**Tuning the lattice parameter a of ZrHf2Ti2N5 (I4/mmm) by share of N replaced by O**

Problem: find the share of N replaced by O at which the lattice parameter a of ZrHf2Ti2N5 (I4/mmm) reaches 3.1419 Å within 0.0006 Å. The lattice parameter a is calculated with PET-OMat-S in UPET 0.3.1. Runs can be performed at 0, 4, 10 and 20 %, and at no other setting.

A first calculation at 0 % returns 3.1540 Å.

With 10 %, the next run gives 3.1498 Å. This setting was chosen because the first run, made at the outermost available setting, gave a value above the target, which leaves settings on one side only.

Since the value approached the target without reaching it, the setting is moved further, to 20 %, giving 3.1422 Å.

The tolerance is met, and no further runs are needed. The search took three runs.